Among 13 films that contain magnesium, we seek an ionisation energy of 2.757 eV, allowing a deviation of 0.100 eV. Calculations with PBE in CP2K 2026.2 proceed one candidate at a time. We take the crystal structures from relaxations carried out beforehand with PBEsol. Previous calculations provide the band gap of all candidates, and the following table summarizes them.

```
candidate	crystal structure	film	band gap (eV)
CaMgSi(001)	Pnma	8.2 Å	0.22
Mg3Zn5Sn2O10(11-20)	–	8 Å, Sn at the surface	1.89
Mg3Zn5Ge2O10(11-20)	–	8 Å, Ge at the surface	2.24
MgZr2O5(001)	Cmcm	15.6 Å	3.90
Mg5Zn5Te4Se6(11-20)	–	10 Å, Te at the surface	2.28
LiMgN(101)	–	12 Å, Li at the surface	1.32
MgCoF4(010)	Cmmm	6.6 Å	0.81
Li3Mg4CuN4(101)	–	12 Å, Cu at the surface	1.25
MgGeN2(11-20)	R-3m	5.9 Å	0.75
Mg5ZnO6(100)	C2/m	6.3 Å	3.14
MgTiO3(0001)	R-3	18.5 Å	3.59
Mg2Si(111)	antifluorite	11.0 Å	0.71
Mg3Cd2O5(010)	Immm	4.4 Å	1.67
```

Within films that contain magnesium, a crystal with a larger band gap mostly also has a higher ionisation energy, according to earlier results. The choice of the next candidate rests on this.

The first candidate is Mg5Zn5Te4Se6(11-20), and its ionisation energy comes out as 5.667 eV. We are above the target and move to CaMgSi(001), whose band gap of 0.22 eV is smaller. This gives 2.696 eV. The result meets the target of 2.757 eV, so this crystal is the one sought.